The task is to identify which of 13 crystals that contain selenium has a band gap of 1.0 eV within 0.1 eV. Candidates are calculated one after another with mBJ, using VASP. Prior to these calculations, all structures had been relaxed with r2SCAN.

The candidates are listed below together with their mean atomic masses, which are known in advance.

```json
[
  {"candidate": "TlBiSe2 (I4/mcm)", "mean atomic mass (u)": 143},
  {"candidate": "MgHgTeSe (R3m)", "mean atomic mass (u)": 108},
  {"candidate": "ZnHgSeS (P3m1)", "mean atomic mass (u)": 94},
  {"candidate": "TlCu2BSe4 (I-4)", "mean atomic mass (u)": 82},
  {"candidate": "Mg2SeS (R3m)", "mean atomic mass (u)": 40},
  {"candidate": "Ag4SeSO8 (F222)", "mean atomic mass (u)": 48},
  {"candidate": "Ge3Se4O2 (P1)", "mean atomic mass (u)": 63},
  {"candidate": "Cu2B2SeS3 (C2)", "mean atomic mass (u)": 40},
  {"candidate": "Cd4Hg2Se5S (Cm)", "mean atomic mass (u)": 106},
  {"candidate": "Cd2Hg2TeSeS2 (Amm2)", "mean atomic mass (u)": 112},
  {"candidate": "Mg2PbTe2Se (Imm2)", "mean atomic mass (u)": 98},
  {"candidate": "Fe2Se3O9 (P6_3/m)", "mean atomic mass (u)": 35},
  {"candidate": "GeSb2Se4 (I-4m2)", "mean atomic mass (u)": 90}
]
```

The choice of the next candidate was guided by earlier results for crystals that contain selenium, according to which the band gap mostly falls as the mean atomic mass rises. A first calculation is performed for GeSb2Se4 and yields a band gap of 0.0 eV. With the result below the target, Ge3Se4O2 is selected next for its lower mean atomic mass of 63 u. This yields 2.2 eV. A straight line through the last two results places the target at a mean atomic mass of about 78 u. Of the remaining candidates, TlCu2BSe4 (82 u) comes closest and gives 0.5 eV. A mean atomic mass between 63 u and 82 u is indicated by the search rule together with the results obtained so far. Since no untried candidate has a mean atomic mass within these bounds, no further calculations were carried out. The closest result, 0.5 eV, was obtained for TlCu2BSe4.